The share of Ta replaced by V is sought at which Ta2O5 (Pmmn) has a lattice parameter c of 3.897 Å, within 0.001 Å, using calculations with r2SCAN in the unnamed plane-wave code. Calculations are available only at 0, 6.25, 12.5 and 25 %.

The search starts at 6.25 %, which gives 3.879 Å. The value is too low, but one run cannot show the direction. A second run at 0 % gives 3.876 Å. The step moved away from the target. On the other side, at 12.5 %, the result is 3.883 Å. The direction was right but the step too small, so 25 % is tried next, giving 3.897 Å. The result meets the target of 3.897 Å within the tolerance, so the search stops here.